# Biaxial strain in the (100) plane and the band gap of WMoSe4 (Pmma)

The aim is to find the biaxial strain in the (100) plane for which WMoSe4 (Pmma) has a band gap of 0.83 eV, to within 0.01 eV. Calculations with vdW-DF-cx, carried out in SIESTA, serve this purpose. Prior to these calculations, the structures were relaxed with PBE+D3(BJ). Calculations can be performed only at the following settings: -2, -1, 0, +1 and +2 %.

The starting point is 0 %, which gives 0.76 eV. The result lies below the target. Since one run alone does not show which way to go, a further calculation follows at +1 %. It yields 0.74 eV.

The previous step moved away from the target, so the search turns to −2 %, on the opposite side. This yields 0.83 eV. The value falls within the accepted tolerance, which brings the search to an end after three runs.